The biaxial strain in the (001) plane at which Mg2Sn (antifluorite) attains a given minimum optical phonon frequency

Calculations with r2SCAN in the unnamed plane-wave code serve to find the biaxial strain in the (001) plane at which the minimum optical phonon frequency of Mg2Sn (antifluorite) equals 185.31 cm⁻¹ within 1.00 cm⁻¹. No settings other than -1.5, 0, +1.5 and +3 % were accessible to the calculations.

The first run, at 0 %, gives 193.41 cm⁻¹.
The value is too high, but one run cannot show the direction. A second run at -1.5 % gives 200.50 cm⁻¹.
By a linear estimate from the last two runs, the target lies at about +1.7 %. The nearest setting, +1.5 %, yields 185.55 cm⁻¹.
The result meets the target of 185.31 cm⁻¹ within the tolerance, so the search stops here.